## Crystals that contain niobium: locating a target mean nearest-neighbour distance

This entry seeks, among 10 crystals that contain niobium, one with a mean nearest-neighbour distance of 1.982 Å, within 0.020 Å. The mean nearest-neighbour distance is calculated for one candidate at a time with PBE+D3(BJ)-ATM in the unnamed code.

Each candidate's mean atomic mass, known beforehand, is given in the following table.

```json
[
  {"candidate": "ZrNbO4 (P4/mmm)", "mean atomic mass (u)": 41.4},
  {"candidate": "NaNbO3 (R3c)", "mean atomic mass (u)": 32.8},
  {"candidate": "NaNbO3 (cubic perovskite)", "mean atomic mass (u)": 32.8},
  {"candidate": "NbCu3Se3S (R3m)", "mean atomic mass (u)": 69.1},
  {"candidate": "NaNbO3 (R-3)", "mean atomic mass (u)": 32.8},
  {"candidate": "NbAs (I4_1md)", "mean atomic mass (u)": 83.9},
  {"candidate": "NbP (I4_1md)", "mean atomic mass (u)": 61.9},
  {"candidate": "NbAs (WC type)", "mean atomic mass (u)": 83.9},
  {"candidate": "NbN (WC type)", "mean atomic mass (u)": 53.5},
  {"candidate": "NbO2 (I4_1/amd)", "mean atomic mass (u)": 41.6}
]
```

In earlier results for crystals that contain niobium, crystals whose mean atomic mass is higher mostly had a larger mean nearest-neighbour distance. The search follows this rule within the family.

Starting with ZrNbO4 gives 2.170 Å. Too high a value calls for a lower mean atomic mass. The candidate NaNbO3 (R3c), with 32.8 u, is calculated next and gives 1.993 Å. With this result, the crystal sought has been found, and the search stops after two runs.